This example shows how to search for the pressure that brings the lattice parameter c of ZrO2 (P4_2/nmc) to 5.158 Å, within 0.005 Å. Each run is a PET-OMat-S+D3(BJ) calculation in UPET. We are limited to a fixed set of settings here, namely 0, 2.5, 5 and 7.5 GPa, so no other values can be chosen.

The first run, at 0 GPa, gives 5.229 Å. At the moment the value is too high. It helps to recall that pressure usually shortens the lattice parameters. Following this, we choose 2.5 GPa, and the result is 5.193 Å. Using a linear estimate based on the last two runs, the target should lie at about 4.9 GPa. We try 5 GPa, the nearest available setting, which gives 5.160 Å. This is within the tolerance, so the search ends here.